The question here is which share of Cl replaced by I gives Ca6As2Br3Cl3 (P-4m2) a mean nearest-neighbour distance of 2.955 Å, within 0.005 Å. We calculate the mean nearest-neighbour distance with PBEsol, using VASP 6.6.1. The calculations are possible at 0, 33.3, 66.7 and 100 % and at no other setting.

The first run, at 66.7 %, gives 2.930 Å. The value lies below the target. Since a single run does not tell us the direction, we try 33.3 % next and obtain 2.874 Å. The last change takes us the wrong way. We therefore switch to 100 %, on the other side, and obtain 2.954 Å. Since the value is within the tolerance, the search ends.